### Choice of the strain along [0001] under uniaxial stress for a given band gap of Ga3AlN4 (P3m1)

Calculations with PBE0@PBE in GPAW 26.7.0 are used to find at which strain along [0001] under uniaxial stress the band gap of Ga3AlN4 (P3m1) comes to 4.246 eV, within 0.010 eV. Relaxation of the structures was done earlier with PBEsol, not with the method used here. The choice of setting is limited to -1.6, -0.8, 0, +0.8 and +1.6 %.

First run: 0 %, giving 4.318 eV. The value is too high, and the direction is not yet known. A run at −1.6 % gives 4.417 eV. A linear estimate from the last two runs puts the target near +1.16 %. We run at +0.8 %, the closest setting, and get 4.241 eV. The result meets the target of 4.246 eV within the tolerance. The search ends after three runs.